At which biaxial strain in the (010) plane does the volume per atom of HfO2 (P2_1/c) come to 11.447 Å³, within 0.040 Å³? Calculations with PET-MAD-S 1.6 in UPET are used to answer this. Calculations are available only at the following settings: -4.5, -3, -1.5 and 0 %.

A first calculation at 0 % gives 11.571 Å³. The next run uses -3 % and gives 11.142 Å³. This choice follows from the value so far being too high, since stretching a crystal usually gives it more volume. A straight line through the last two runs reaches the target at about -0.9 %. The nearest available setting is -1.5 %, which gives 11.366 Å³. The target of 11.447 Å³ is bracketed by the neighbouring settings -1.5 % and 0 %, but neither result lies within the tolerance. The closest is -1.5 %, which gives 11.366 Å³. A linear interpolation between the two results suggests that the target would be reached at around -0.9 %. No setting is therefore selected.